Target: an electron affinity of 2.63 eV, within 0.06 eV, for one of 10 films that contain aluminium. Calculations are done one at a time with PBEsol+D3 in SIESTA 5.4.2. Structures used here were first relaxed at the PBEsol level. Listed here: band gap for every candidate, taken from earlier calculations.

| candidate | crystal structure | film | band gap (eV) |
|---|---|---|---|
| Al5As4P(010) | Cm | 8.0 Å | 1.1 |
| Al4GaP5(11-20) | R3m | 5.8 Å | 0.3 |
| AlB2N3(100) | I-4m2 | 5.4 Å | 1.9 |
| AlGaAg2As2I2(100) | C2 | 12.3 Å | 0.9 |
| LiAlS2(11-20) | P3m1 | 11.3 Å | 2.3 |
| AlGaInSb3(100) | Imm2 | 8.9 Å | 0.7 |
| Al3Ga2Sb4As(11-20) | R3m | 8.6 Å | 0.7 |
| GaAlN2(11-20) | P3m1 | 9.4 Å | 2.4 |
| AlGa2As2P(11-20) | P3m1 | 5.9 Å | 0.3 |
| LiAlO2(001) | P4_12_12 | 7.8 Å | 3.8 |

Earlier results for films that contain aluminium show that those with a larger band gap mostly have a smaller electron affinity. This guides the choice.

First candidate: LiAlS2(11-20), with an electron affinity of 3.59 eV.

Since the value is too high, a crystal with a larger band gap is chosen next. This is LiAlO2(001), with 3.8 eV, and it gives 2.60 eV.

Match found. The search ends with this crystal.